**Ionisation energy of films that contain chlorine: screening for a target value**

Target: ionisation energy of 5.75 eV, within 0.08 eV, among 13 films that contain chlorine. Method PBE, program Quantum ESPRESSO, one candidate per run. The crystal structures had been relaxed beforehand with PBEsol.

From earlier calculations, the band gap is available for every candidate. These values are tabulated below.

| candidate | crystal structure | film | band gap (eV) |
|---|---|---|---|
| CuCl(11-20) | wurtzite | 7.4 Å | 1.4 |
| NaCl(001) | rock salt | 14.0 Å | 5.1 |
| Na2HCl(11-20) | – | 7 Å, Cl at the surface | 3.3 |
| Cu2BrCl(010) | Pmc2_1 | 19.9 Å | 0.9 |
| GeSnPCl(11-20) | R3m | 7.8 Å | 0.5 |
| Na4H2ICl(11-20) | – | 7 Å, I at the surface | 3.3 |
| Sr4H7Cl(001) | – | 14 Å, Cl at the surface | 3.3 |
| NaClO3(001) | P2_1/m | 18.7 Å | 5.1 |
| CsCl(001) | rock salt | 13.8 Å | 4.7 |
| LiAgCl2(10-10) | R-3m | 4.3 Å | 1.5 |
| Na4H2BrCl(11-20) | – | 7 Å, Br at the surface | 3.3 |
| Na4H2ClF(11-20) | – | 7 Å, F at the surface | 2.9 |
| Si3Cl(111) | – | 9 Å, H-capped, Cl at the surface | 0.9 |

Previous results show that, for films that contain chlorine, the band gaps and ionisation energies mostly rise together: a larger band gap goes with a higher ionisation energy. The choice was made accordingly.

Cu2BrCl(010) is calculated first: 4.99 eV. Too low. Next is Na4H2ClF(11-20), whose band gap is larger (2.9 eV). Result: 4.01 eV. Na4H2ClF(11-20) does not follow the rule of thumb: its result moved away from the target. Factors besides the band gap matter. Search continued. Since the result is too low, NaCl(001) follows, its band gap being larger at 5.1 eV. It gives 6.71 eV. A straight line through the last two results puts the target at a band gap of about 4.3 eV. Of those left, CsCl(001) comes nearest (4.7 eV) and gives 5.79 eV. With this result the search ends, since this crystal is the one being looked for.